The aim of this search is an elastic constant C12 of 134.88 GPa within 9.00 GPa among 15 crystals of space group P4/mmm. The elastic constant C12 of each candidate was calculated individually with PBEsol in VASP 6.6.1. From earlier calculations, I have the following values of volume per atom for the candidates.

```
candidate  volume per atom (Å³)
FeCu                      11.26
NbMo2                     15.97
HgGeTeS                   23.71
TaNbSi2                   16.58
Zr2CO                     12.21
Ga3Co                     14.44
NiPt2W                    14.04
BaNbPO2                   16.91
AlPbS2F                   17.19
TaCo2Ir                   12.69
Ti2PtW                    15.17
Na4BN2Cl                  25.83
AlCd7                     20.65
Nb2CN                     10.74
TaNbMo2                   16.30
```

To choose among the candidates, I relied on earlier results for crystals of space group P4/mmm: in these, the elastic constant C12 is mostly lower where the volume per atom is larger. For the first candidate, Na4BN2Cl, the calculation gives 16.33 GPa. To raise the result, I turned to AlCd7, which has a smaller volume per atom of 20.65 Å³. Its result is 48.35 GPa. Because this is too low, I picked TaNbMo2 next, with a smaller volume per atom (16.30 Å³). The calculation yields 159.68 GPa. From a linear estimate based on the last two results, the target corresponds to a volume per atom near 17.27 Å³. The closest remaining candidate is AlPbS2F, with 17.19 Å³. Its result is 65.32 GPa. The value is below the target. Moving to a smaller volume per atom, I calculated TaNbSi2, whose volume per atom is 16.58 Å³, and found 198.56 GPa. To bring the result down, I turned to BaNbPO2, which has a larger volume per atom of 16.91 Å³. Its result is 129.01 GPa. The search therefore ends here, with this crystal as the one sought.